The aim is to find the strain along [001] under uniaxial stress giving La3Al2FeO9 (P4/mmm) a volume per atom of 11.40 Å³, accurate to 0.01 Å³. Each run is a CHGNet 0.3.0 calculation in the chgnet package. We can run calculations at -3, -1.5, 0, +1.5 and +3 % and at no other settings.

The first run, at 0 %, gives 11.48 Å³. As stretching a crystal usually gives it more volume, and the result so far is too high, −1.5 % is tried next. It yields 11.40 Å³. That is within the tolerance, and the search is complete.